The volume per atom of Fe7Co6Ni (P2/m) should come to 11.645 Å³, within 0.010 Å³. Runs with PBE in the unnamed plane-wave code search for the biaxial strain in the (001) plane that gives it. We can run at -1, -0.5, 0, +0.5 and +1 % only.

The search starts at -0.5 %, which gives 11.483 Å³.

The current result is too low. This points to +0.5 %, because stretching a crystal usually gives it more volume, and the run at +0.5 % gives 11.588 Å³.

The linear estimate from the last two runs is about +1.04 %, so the next run is at +1 %, the nearest setting: 11.644 Å³.

This meets the target of 11.645 Å³ within tolerance, and no further runs are needed.

The table lists every run from this page in the order it was made.

```
strain (%)  volume per atom (Å³)
-0.5                      11.483
0.5                       11.588
1                         11.644
```